**Tuning the biaxial strain in the (001) plane to reach a chosen density for V2W2CN3 (Pmm2)**

Using PW91 in SIESTA, we searched for the biaxial strain in the (001) plane at which the density of V2W2CN3 (Pmm2) equalled 11.01 g/cm³ within 0.02 g/cm³. Runs could be carried out only at -1, 0, +1 and +2 %, so the search was restricted to these settings.

The first run, at 0 %, gave 11.18 g/cm³. The result so far was too high. Since stretching a crystal usually lowers its density, the next run used +1 %, which gave 11.02 g/cm³. With the result inside the tolerance around the target of 11.01 g/cm³, the search finished after two runs.